The question is this. Which of 12 crystals that contain iron has a volume per atom of 12.53 Å³, within 0.30 Å³? The volume per atom is calculated for one candidate at a time, with PBE in VASP. We already know the mean atomic mass of all candidates. It is listed below.

| candidate | mean atomic mass (u) |
|---|---|
| Tm2CrFeB4 (Pmmn) | 61.1 |
| Sm3Fe3B2C3 (P6_3/mmc) | 61.5 |
| V3Fe3C4 (Amm2) | 36.8 |
| Hf2FeRh5B2 (P4/mbm) | 94.9 |
| Li2CrFeO4 (I-4m2) | 23.2 |
| FeCo2Ni (I4/mmm) | 58.1 |
| MnFe2Co3 (Cmmm) | 57.2 |
| Dy2AlFe2Ge4 (Cmce) | 83.8 |
| Fe4Si3Ge (R3) | 47.5 |
| Nd3Fe3Ge7 (Amm2) | 85.3 |
| FeCo3 (P-3m1) | 58.2 |
| Tb2MnFe3Ge4 (P-4m2) | 83.1 |

Earlier results for crystals that contain iron show a pattern. Those with a higher mean atomic mass mostly have a larger volume per atom. This guides the choice of candidates.

The starting candidate is FeCo2Ni. The value obtained is 11.09 Å³.

This is too low. The next candidate should have a higher mean atomic mass. We take Sm3Fe3B2C3, with a mean atomic mass of 61.5 u. It gives 14.29 Å³.

The result lies above the target. We therefore turn to a crystal with a lower mean atomic mass: FeCo3, at 58.2 u. Its value is 11.07 Å³.

The result lies below the target. We therefore turn to a crystal with a higher mean atomic mass: Tm2CrFeB4, at 61.1 u. Its value is 12.56 Å³.

With this result the target is met. The search ends here.